Calculations with MS2 in VASP are used to find the thickness of a hydrogen-capped film with (11-20) faces that brings the ionisation energy of Si2GeSn (R3m) to 4.78 eV, within 0.02 eV. The crystal structures were relaxed with r2SCAN beforehand. Calculations are available only at the following settings: 4.1, 6.2, 8.3 and 10.3 Å.

The run at 8.3 Å comes first and gives 4.86 eV. The result lies above the target, and one run cannot show which way to move. The run at 6.2 Å gives 5.01 eV. Going the other way, the run at 10.3 Å gives 4.79 eV. The target of 4.78 eV is thus met within the tolerance, and the search stops here.

The table lists each of these runs in sequence.

| thickness (Å) | ionisation energy (eV) |
|---|---|
| 8.3 | 4.86 |
| 6.2 | 5.01 |
| 10.3 | 4.79 |